### Which of the crystals that contain indium has the desired Young's modulus?

Which of the 16 crystals that contain indium has a Young's modulus within 10 GPa of 365 GPa? I calculated the candidates in turn with PBEsol, using SIESTA 5.4.2. Earlier calculations provide the formation energy for every candidate, as shown in the following table.

```
candidate      structure  formation energy (eV/atom)
AlIn3Bi2P2           R3m                      0.0136
Sc5InN6           P4/mmm                     −1.9328
In5Sb3As2          I-4m2                     −0.1140
In4SbAs3           P-43m                     −0.1549
InAlSb2              R3m                     −0.0935
AlInSbN             P3m1                     −0.0712
LiInPtSn           F-43m                     −0.4464
GaInSbAs            Pmm2                     −0.1488
AlInS2            Pmn2_1                     −0.8038
InPtSn      half-Heusler                     −0.4587
Mg2InSn             Cmmm                     −0.1606
GaInSb2             P3m1                     −0.0715
AgInTe2            P-4m2                     −0.1329
MgIn4HgS8          F-43m                     −0.7557
TiInFeCo           F-43m                     −0.1646
Sc2GaInN4         I4/mmm                     −1.1766
```

The choice of the next candidate is guided by earlier results for crystals that contain indium, in which a higher formation energy mostly coincided with a lower Young's modulus.

Starting with AlInSbN, the result is 60 GPa. The value is too low. Moving to a lower formation energy, the next candidate was Sc5InN6, with −1.9328 eV/atom, and it gave 360 GPa. This is the crystal in question, and the search ends after two runs.